# Matching a prescribed minimum optical phonon frequency within a set of crystals of space group P3m1

To find which of 14 crystals of space group P3m1 reaches a minimum optical phonon frequency of 76 cm⁻¹ within 3 cm⁻¹, the candidates are calculated one by one with PBE in VASP. Values of the volume per atom, known from earlier calculations, are collected below for all candidates.

```
candidate   volume per atom (Å³)
ZnCd2SeS2                   25.2
MgS                         23.1
MgCd2Te3                    35.6
LuY2Ni3Sb3                  21.1
LaLuS3                      24.5
SiSnC2                      13.4
TiAl2Ni                     14.7
Cd4Te3Se                    34.6
GdLuO3                      13.6
Cd3SeS2                     27.3
Cd2PCl                      29.4
Mg2BeAsP                    18.0
LiYTeO                      21.5
Mg4TeSeS2                   26.6
```

Within crystals of space group P3m1, earlier results show that the minimum optical phonon frequency is mostly lower where the volume per atom is larger. This tendency guides the selection.

A first calculation for GdLuO3 yields 98 cm⁻¹. The result is too high, so the next candidate should have a larger volume per atom: Mg2BeAsP, at 18.0 Å³, which gives 113 cm⁻¹. With Mg2BeAsP, the result departs from the target rather than approaching it, so volume per atom does not account for everything. The search proceeds. With the value too high, Mg4TeSeS2 follows, having a larger volume per atom of 26.6 Å³. It gives 38 cm⁻¹. Drawing a straight line through the last two results places the target near a volume per atom of 22.2 Å³. The closest remaining candidate is LiYTeO, with 21.5 Å³, which yields 77 cm⁻¹. The tolerance is satisfied, which identifies this crystal as the one the search was looking for.